We want the biaxial strain in the (001) plane at which Si3Ge4Sn3 (Cm) has a density of 5.043 g/cm³, within 0.010 g/cm³. To find it, runs are made with r2SCAN in VASP. The choice of settings is limited to -3, -2, -1 and 0 %, and no further values can be calculated.

The first run, at 0 %, gives 4.841 g/cm³. As things stand the result is too low. We know that stretching a crystal usually lowers its density, and this points towards -1 %. That setting gives 4.908 g/cm³. From the last two runs, a linear estimate places the target near -3.0 %. The run at -3 %, the nearest available, yields 5.037 g/cm³. The value lies inside the tolerance, so the search finishes with three runs.